### Setting the mean nearest-neighbour distance of AlGa3O6 (Cm) by means of strain along [010] under uniaxial stress

This section looks for the strain along [010] under uniaxial stress that gives AlGa3O6 (Cm) a mean nearest-neighbour distance of 1.851 Å, within 0.001 Å. All runs use PBE in VASP. Calculations are available only at -3.6, -2.4, -1.2 and 0 %.

Run 1 is at 0 % and gives 1.853 Å. A result that is too high calls for a change of setting. The change is chosen because stretching a crystal usually moves its atoms apart. −2.4 % is taken next. It yields 1.848 Å. A straight line through the last two runs reaches the target at about −1.0 %. The nearest available setting is −1.2 %. It gives 1.851 Å. The result matches the target of 1.851 Å within the tolerance. No further run is needed.